Finding the biaxial strain in the (001) plane that gives Ge (diamond) a chosen density

Below, the biaxial strain in the (001) plane is varied for Ge (diamond) until its density lies within 0.02 g/cm³ of 4.85 g/cm³. The calculations were done in VASP with PBE. Keep in mind that runs exist for -2.4, -1.2, 0, +1.2 and +2.4 % only.

At 0 %, the first run gives 4.99 g/cm³. The value so far is too high. Since stretching a crystal usually lowers its density, the next run moves to +2.4 %, which gives 4.85 g/cm³. The result lies within the tolerance, and no further runs are needed.